Pressure as a route to a target band gap in AlHO2 (Pmn2_1)

The question is at which pressure the band gap of AlHO2 (Pmn2_1) reaches 9.09 eV, within 0.04 eV. Calculations with G0W0@PBE in VASP 6.6.1 answer it. Geometries come from a separate, earlier relaxation with PBE. Calculations are available only at 0, 2.5, 5 and 10 GPa, so the answer must be chosen from these settings.

The search begins at 5 GPa with a value of 8.75 eV. The value is below the target. As a single point gives no direction, the next run is at 10 GPa, which yields 9.10 eV. This meets the target: at 10 GPa, the value is 9.10 eV, found after two runs.